For Ba2TaGaO6 (P4/mmm) we set out to find the biaxial strain in the (100) plane at which its mean nearest-neighbour distance reaches 2.1380 Å, within 0.0010 Å, by calculation with PBEsol in the unnamed code. Only the settings -1.2, 0, +1.2 and +2.4 % were available for runs, and no values between them have been computed.

At 0 %, the first calculation returned 2.1341 Å.

The value obtained so far was too low, and since stretching a crystal usually moves its atoms apart, the search moved to +1.2 %, which gave 2.1380 Å.

Since this is within the tolerance, the search was complete.